# Search over pressure for a target lattice parameter a in PH2SeC8F3 (P-1)

Calculations with HSE06+D3 in VASP are used to find the pressure at which the lattice parameter a of PH2SeC8F3 (P-1) equals 3.79 Å to within 0.02 Å. Calculations are restricted to the settings 0, 1.5, 3 and 6 GPa.

A first run at 0 GPa gives a value of 4.00 Å. The result so far is too high, and pressure usually shortens the lattice parameters. On that basis the search continues with 3 GPa, which returns 3.67 Å. A straight line through the last two runs reaches the target at about 1.9 GPa. The nearest available setting, 1.5 GPa, gives 3.78 Å. That meets the target of 3.79 Å within the set tolerance, so no further runs are needed.